Looking for the right formation energy among crystals that contain niobium

Among 10 crystals that contain niobium, the aim is one with a formation energy of -1.0728 eV/atom, give or take 0.1000 eV/atom. The formation energy is calculated with r2SCAN in VASP for one candidate after another. Each candidate's mean nearest-neighbour distance has been calculated before, and the values are listed below.

| candidate | mean nearest-neighbour distance (Å) |
|---|---|
| Hf7NbSi8 (Pmmm) | 2.678 |
| HfNbN2 (C2) | 2.183 |
| Ti3NbSi2Ge2 (Pmm2) | 2.688 |
| Ta5NbN6 (P-62m) | 2.087 |
| LaYTaNbO8 (P2) | 1.988 |
| NbCu3S4 (P-43m) | 2.326 |
| TaNbVN3 (Amm2) | 2.159 |
| ZrNb2MoN4 (P3m1) | 2.217 |
| HfNbAlN3 (P3m1) | 2.115 |
| La3Y3TaNbO14 (P1) | 2.106 |

For crystals that contain niobium, earlier calculations suggest that the formation energy is mostly higher when the mean nearest-neighbour distance is larger. The choice of candidates follows that trend. A calculation for Ta5NbN6 opens the search and yields -1.3741 eV/atom. Since the value is below the target, TaNbVN3 follows, its mean nearest-neighbour distance of 2.159 Å being larger. It returns -1.3190 eV/atom. To bring the value up, a crystal with a larger mean nearest-neighbour distance is chosen: ZrNb2MoN4, at 2.217 Å. It gives -1.0757 eV/atom. This is the crystal the search was looking for, found after three runs.